## Which of the crystals that contain silicon has the wanted minimum direct gap

I looked for a crystal among 10 crystals that contain silicon whose minimum direct gap is 1.09 eV, allowing 0.20 eV either way, using HSE06 in VASP on one candidate at a time. I used structures relaxed with r2SCAN as input for these calculations.

I already have the mean atomic mass for all candidates, as follows.

```
candidate             mean atomic mass (u)
MgSiAsP (I2_12_12_1)                 39.57
CdSiAsP (I2_12_12_1)                 61.60
Ca3SiSe (P3m1)                       45.46
HfSi3Ge2N8 (Cc)                      37.15
SnSiO4 (C222_1)                      35.13
Si2GeSnO8 (Pm)                       31.29
Si3Ge (R3m)                          39.22
Si5GeN8 (Pm)                         23.22
Si5Ge7 (Cm)                          54.07
Si7Ge (P-43m)                        33.65
```

For crystals that contain silicon, earlier results suggest that the minimum direct gap is mostly smaller when the mean atomic mass is higher. I pick the next candidate with this in mind.

The first candidate is Ca3SiSe, and its minimum direct gap comes out as 1.48 eV. To bring the value down I go to a higher mean atomic mass: Si5Ge7 at 54.07 u gives 1.01 eV. This is the crystal I was looking for.